# Targeting a prescribed volume per atom of CuAgAu3Sn3 (P3m1) via the biaxial strain in the (10-10) plane

At which biaxial strain in the (10-10) plane does CuAgAu3Sn3 (P3m1) attain a volume per atom of 21.622 Å³ (tolerance 0.030 Å³)? This is addressed with PET-OMat-S calculations performed in UPET. Calculations are available only at the following settings: -3, -1.5, 0, +1.5 and +3 %.

At +3 %, the initial calculation yields 22.241 Å³. It is known that stretching a crystal usually gives it more volume. As the value so far is too high, the search moves to 0 %, which gives 21.957 Å³.

The linear estimate is -3.5 %. The nearest setting, -3 %, is calculated next and gives 21.625 Å³. This agrees with the target within the tolerance. The search ends after three runs.